The question was which of 16 crystals that contain hafnium has a formation energy of -1.695 eV/atom, within 0.100 eV/atom. We calculated the formation energy for one candidate at a time with PBEsol in Quantum ESPRESSO. Each candidate's mean atomic mass was available before the search:

| candidate | mean atomic mass (u) |
|---|---|
| HfAlC2 (P4/mmm) | 57.4 |
| Hf3CN2 (Immm) | 95.9 |
| La4ZrHf2O12 (R-3) | 62.9 |
| HfPt6Si6 (P6/mmm) | 116.7 |
| HfTiSi4 (Amm2) | 56.4 |
| HfCo2Sn (Heusler) | 103.8 |
| ZrHfNiSi2 (I-4m2) | 76.9 |
| HfO2 (P4_2/nmc) | 70.2 |
| KLaHf2O6 (Fm-3m) | 63.1 |
| BaSrHfSnO6 (P4/nmm) | 61.8 |
| ZrHf (R-3m) | 134.9 |
| HfCoNiSi2 (I-4m2) | 70.5 |
| Hf2NiCu (Amm2) | 119.8 |
| HfTiO4 (Cmmm) | 48.4 |
| Zr2HfO6 (I4/mmm) | 50.8 |
| ZrHf3N4 (Pm-3m) | 85.3 |

Earlier results for crystals that contain hafnium showed that those with a higher mean atomic mass mostly have a higher formation energy. This guided the choice of candidates. The first candidate was BaSrHfSnO6, and its formation energy came out as -2.856 eV/atom. This was too low, so a crystal with a higher mean atomic mass came next: ZrHf3N4, whose mean atomic mass is 85.3 u. It gave -1.955 eV/atom. The last two results, on a straight line, pointed to a mean atomic mass of about 92.1 u. Among those left, Hf3CN2 (95.9 u) was nearest. Its result was -1.699 eV/atom. It was within the tolerance, so this crystal was the one sought and the search stopped.